## Searching among crystals that contain lanthanum for a wanted density of states near the Fermi level

Our goal is a density of states near the Fermi level of 1.22 states/eV per atom, within 0.04 states/eV per atom, and the candidates are 13 crystals that contain lanthanum. Each is calculated separately with PBE using VASP.

Earlier calculations give the mean nearest-neighbour distance of each candidate, and these values are listed in the table below.

| candidate | structure | mean nearest-neighbour distance (Å) |
|---|---|---|
| La2CoNi | R3m | 2.66 |
| La3Al | P6_3/mmc | 3.31 |
| La3Sn | Cu3Au type | 3.57 |
| LaZr3Si4 | Pm | 2.64 |
| LaGaCd | P-6m2 | 2.97 |
| LaCu3Sn2 | P6/mmm | 2.79 |
| LaIrSi3 | I4mm | 2.55 |
| LaCrGe2 | Cmcm | 2.71 |
| LiLaSnP2 | Pmmm | 2.70 |
| KLaAl2Ge2 | Pmm2 | 2.78 |
| LaTaFe4Si4 | C2/m | 2.37 |
| La2ScFeO6 | P4/mmm | 2.11 |
| LaNi2As2 | P4/nmm | 2.57 |

In earlier results for crystals that contain lanthanum, a larger mean nearest-neighbour distance has mostly been accompanied by a higher density of states near the Fermi level. We use this trend to decide which of the candidates to examine.

For the first candidate, La2ScFeO6, the density of states near the Fermi level is found to be 0.44 states/eV per atom.

The result falls short of the target. We therefore choose LaCu3Sn2, with its larger mean nearest-neighbour distance of 2.79 Å, and the calculation gives 0.51 states/eV per atom.

Since the value lies below the target, we turn to a crystal with a larger mean nearest-neighbour distance, namely La3Sn with 3.57 Å, and obtain 1.35 states/eV per atom.

If the last two results are joined by a straight line, the target falls at a mean nearest-neighbour distance of about 3.45 Å. The nearest candidate still available is La3Al, at 3.31 Å, with a result of 1.22 states/eV per atom.

This crystal is therefore the one the search was looking for.